**Target Young's modulus within crystals of space group P4/mmm**

The target is a Young's modulus of 132.3 GPa, within 8.0 GPa. The candidates are 10 crystals of space group P4/mmm. One candidate at a time is calculated with PET-OMAD-S in UPET 0.3.1. The following table shows the volume per atom for each candidate. The values come from earlier calculations.

```
candidate	volume per atom (Å³)
Cd2AsH	17.8
NbRhIr2	14.5
Al5AuW2	15.3
PtPbTeSe	23.9
TiIn	18.4
Ti2CuAg	14.9
Hg2Pt	21.7
Mg4SiSn	23.2
TaNbRu2	15.6
ScAlIr2	14.7
```

Among crystals of space group P4/mmm, a larger volume per atom mostly goes with a lower Young's modulus. This rule comes from earlier results. It is used to pick the next candidate.

The first candidate is Hg2Pt. Its Young's modulus comes out as 79.4 GPa.

The value is too low. The search moves to a smaller volume per atom. For TiIn, with 18.4 Å³, the result is 134.2 GPa.

This result meets the target of 132.3 GPa. The search ends with this crystal.